Question: which of 13 crystals that contain tantalum has a formation energy of -1.0242 eV/atom, within 0.0400 eV/atom? The formation energy is calculated with rVV10 in Quantum ESPRESSO, one candidate at a time. Each candidate's mean nearest-neighbour distance, as found in earlier calculations, is given in the table.

```
candidate  structure  mean nearest-neighbour distance (Å)
Ta3Al          Pm-3n                                2.687
TaW7           Im-3m                                2.781
TaWSe4         P-3m1                                2.602
TaVN2          P-6m2                                2.151
TaWMoS6         P3m1                                2.458
Ta2VN3           P-6                                2.072
TaWTe4         P-3m1                                2.809
Ta2NbN3          P-6                                2.101
Ta2WN3           P-6                                2.092
Ta2MoN3          P-6                                2.088
TaWS4          P-3m1                                2.469
TaS2        P6_3/mmc                                2.499
Ta2GaC      P6_3/mmc                                2.356
```

Since earlier results for crystals that contain tantalum mostly pair a larger mean nearest-neighbour distance with a higher formation energy, the search is guided by the mean nearest-neighbour distance.

1. The search starts with Ta2VN3, which gives -1.1064 eV/atom.
2. The result is below the target. A larger mean nearest-neighbour distance is needed, so TaVN2 (2.151 Å) comes next and gives -1.1555 eV/atom.
3. TaVN2 does not follow the guide, as its result moved away from the target. So more than mean nearest-neighbour distance matters, and the search continues. To raise the result, the next crystal has a larger mean nearest-neighbour distance: TaWMoS6, 2.458 Å, giving -1.0019 eV/atom.

This crystal meets the target -1.0242 eV/atom, and the search ends.